Which of 10 crystals of 5 elements has a band gap of 0.68 eV, within 0.09 eV? The band gap is calculated for one candidate at a time with LDA in GPAW. The geometries were not optimised in these runs but taken from relaxations performed with r2SCAN. The table below gives the known mean atomic mass for every candidate.

\begin{tabular}{lr}
\hline
candidate & mean atomic mass (u) \\
\hline
KBaZrNbO6 (F-43m) & 45.66 \\
ZnAg2SiSO3 (Pc) & 48.66 \\
CaLiMg3B3N6 (R-3m) & 16.89 \\
YScTaNbO8 (P2) & 44.64 \\
Cs3RbLi2In2I12 (R3m) & 112.53 \\
K2Ga2TeSO2 (Pmm2) & 51.16 \\
Al3Ga3SbAs3P2 (Cm) & 58.22 \\
Y2ScAl2InN6 (C2/m) & 39.63 \\
AlGaIn2SbP3 (Pmm2) & 67.63 \\
NbW4MoSi8Ge4 (Amm2) & 79.97 \\
\hline
\end{tabular}

In earlier results for crystals of 5 elements, the mean atomic mass and the band gap mostly move in opposite directions, so that a higher mean atomic mass tends to accompany a smaller band gap. This informs the choice of candidate. The first candidate is CaLiMg3B3N6, with a band gap of 2.17 eV. Since the value exceeds the target, the next candidate has a higher mean atomic mass. This is ZnAg2SiSO3 (48.66 u), which yields 0.67 eV. This is the crystal that was sought, and the search ends here.